The search covers 13 crystals of three elements, looking for an effective electron mass of 0.117 mₑ with a tolerance of 0.020 mₑ. Each candidate is calculated separately with PBEsol in VASP 6.6.1. Earlier calculations give the minimum direct gap of each candidate, listed in the table below.

\begin{tabular}{lr}
\hline
candidate & minimum direct gap (eV) \\
\hline
Si2SnC3 (P3m1) & 2.4 \\
BaSrF4 (P4/nmm) & 6.8 \\
K2PdBr4 (P4/mmm) & 1.2 \\
RbTlO2 (R-3m) & 1.1 \\
SrBrCl (Cmmm) & 4.8 \\
K6ZnS4 (P6\_3mc) & 2.0 \\
Hf2GeO6 (C222) & 4.6 \\
Zr2HfO6 (Immm) & 3.6 \\
In2BN3 (Cmc2\_1) & 1.2 \\
Ga3InP4 (R3m) & 1.0 \\
KIrS2 (P-3m1) & 1.4 \\
MgZnO2 (Ima2) & 1.7 \\
KHF2 (R-3m) & 6.9 \\
\hline
\end{tabular}

The choice is guided by earlier results for crystals of three elements: in these, a larger minimum direct gap mostly comes with a larger effective electron mass.

Calculation starts with In2BN3, whose effective electron mass comes out at 0.169 mₑ.

Since the result exceeds the target, the next choice is Ga3InP4, whose minimum direct gap of 1.0 eV is smaller. It yields 0.116 mₑ.

This is the crystal sought, and the search ends.